Selecting among crystals of space group P2_1/m by mean nearest-neighbour distance

The question to be answered is which of 9 crystals of space group P2_1/m has a mean nearest-neighbour distance of 2.5564 Å, within 0.0200 Å. The mean nearest-neighbour distance is calculated for one candidate at a time with r2SCAN+rVV10 in VASP.

Below, each candidate is listed together with its known mean atomic mass.

| candidate | mean atomic mass (u) |
|---|---|
| Al6Se7 | 55 |
| Ge2TeSe | 88 |
| In6Se7 | 96 |
| TiS3 | 36 |
| HfS2 | 81 |
| Pb2TeSe | 155 |
| ZrS3 | 47 |
| HfS3 | 69 |
| ZrSe3 | 82 |

Earlier results for crystals of space group P2_1/m show a tendency for a higher mean atomic mass to go with a larger mean nearest-neighbour distance, and this tendency guides the search.

A first calculation is made for Ge2TeSe, giving 2.6289 Å. The value lies above the target. A candidate with a lower mean atomic mass is therefore needed, and ZrSe3, with 82 u, is calculated, giving 2.5435 Å. This crystal is therefore the one sought, and the search is ended.